# Tuning the uniaxial stress of KNaFeF4 (I4mm) by strain along [001] under uniaxial stress

For KNaFeF4 (I4mm), which strain along [001] under uniaxial stress gives a uniaxial stress of −1.60 GPa within 0.10 GPa? Calculations with PBEsol in the unnamed plane-wave code decide. Runs can be made only at -2, -1, +1 and +2 %.

Run 1 (+2 %): 1.34 GPa. It is known that more stretching needs more tensile stress. With the value too high, the search moves to +1 %, which gives 0.70 GPa. By a straight line through the last two points, the target lies at about −2.6 %. Next run at −2 %, the nearest possible setting, gives −1.63 GPa. This is close enough to the target, and the search ends here after three runs.